A target ionisation energy among sheets that contain tungsten

To find which of 10 sheets that contain tungsten reaches an ionisation energy of 5.12 eV within 0.04 eV, the candidates are calculated one by one with PBE+D3(BJ) in the unnamed plane-wave code. The table below lists the mean nearest-neighbour distance of each candidate, taken from earlier calculations.

```
candidate	form	mean nearest-neighbour distance (Å)
WSeS	4 layers	2.4503
WMoS4	3 layers	2.4030
W4MoS10	single layer	2.4079
WMo2S6	single layer	2.4047
WSe2	2 layers	2.5355
W2Se3S	single layer	2.4707
Cu2WS4	4 layers	2.2606
WMoSe4	single layer	2.5322
TaNbWS6	2 layers	2.4371
W2MoS6	single layer	2.4060
```

The choice of the next candidate draws on earlier results for sheets that contain tungsten: there, a larger mean nearest-neighbour distance mostly accompanies a lower ionisation energy.

A first calculation for WMo2S6 yields 5.84 eV. The result is too high, so the next candidate should have a larger mean nearest-neighbour distance: WMoSe4, at 2.5322 Å, which gives 5.17 eV. With the value too high, WSe2 follows, having a larger mean nearest-neighbour distance of 2.5355 Å. It gives 4.92 eV. Taken together, the three runs narrow the expected mean nearest-neighbour distance of the wanted crystal to the range between 2.5322 Å and 2.5355 Å, with 5.12 eV as the aim. None of the candidates not yet tried lies in that range, so the search stops here. The closest value obtained was 5.17 eV, for WMoSe4.